# Volume per atom of Al2SbAs (Pmn2_1) as a function of strain along [010] under uniaxial stress

PBEsol calculations in VASP 6.6.1 locate the strain along [010] under uniaxial stress that gives Al2SbAs (Pmn2_1) a volume per atom of 25.64 Å³, within 0.04 Å³. We can run calculations only at -4.5, -3, -1.5 and 0 %.

We start at −4.5 % and obtain 25.35 Å³.

The current result is too low, and stretching a crystal usually gives it more volume. The search therefore tries −3 % next and obtains 25.55 Å³.

We need to go further in the same direction and run −1.5 %, which returns 25.75 Å³.

No setting meets the tolerance. The target of 25.64 Å³ lies between the results for the neighbouring settings −3 % and −1.5 %, but neither result comes close enough. The nearer one is −3 %, with 25.55 Å³, and a straight line between the two results reaches the target at about −2.3 %.